# Finding the thickness of a film with (0001) faces that gives Li (R-3m) the wanted mean nearest-neighbour distance

I want to know at what thickness of a film with (0001) faces the mean nearest-neighbour distance of Li (R-3m) comes to 2.9633 Å, within 0.0030 Å, and I determine this from vdW-DF calculations run in SIESTA. Only the following settings can be run: 5, 7.4, 14.9 and 22.3 Å.

My first setting was 7.4 Å, which gives 2.9726 Å.

That is too high, and one run does not tell me which direction to go, so I tried 14.9 Å next. It gives 3.0056 Å.

Wrong direction. The next run is at 5 Å, on the other side, with 2.9633 Å.

That is within tolerance, so I stopped there.